Which of 10 crystals that contain cadmium has an effective electron mass of 0.13 mₑ, within 0.02 mₑ? The effective electron mass is calculated with PBEsol in Quantum ESPRESSO 7.5, one candidate at a time.

Previous calculations provide the minimum direct gap of each candidate. They are listed in the table below.

| candidate | minimum direct gap (eV) |
|---|---|
| SrCdF4 (R-3m) | 4.468 |
| LiCd5O3F5 (R3m) | 0.837 |
| Ga2CdSe4 (I-4) | 1.351 |
| Cd5TeSe2S2 (I-4m2) | 0.388 |
| ZnCd2Te2Se (Imm2) | 0.514 |
| Mg2Zn3Cd3O8 (Pm) | 0.499 |
| CdSn3O4 (P3m1) | 0.712 |
| BaCdFeH6 (F-43m) | 1.522 |
| K2CdH4 (I4/mmm) | 2.651 |
| Ca2MgCdI2N2 (Cmm2) | 0.653 |

Within crystals that contain cadmium, the effective electron mass has mostly been larger where the minimum direct gap is larger, according to earlier results. This rule, limited to crystals that contain cadmium, steers the choice of candidates.

We begin with LiCd5O3F5. Its effective electron mass comes out as 0.25 mₑ. That is too high, so the next candidate has a smaller minimum direct gap: Mg2Zn3Cd3O8, with 0.499 eV. It gives 0.13 mₑ. This crystal meets the target of 0.13 mₑ, and the search stops after two runs.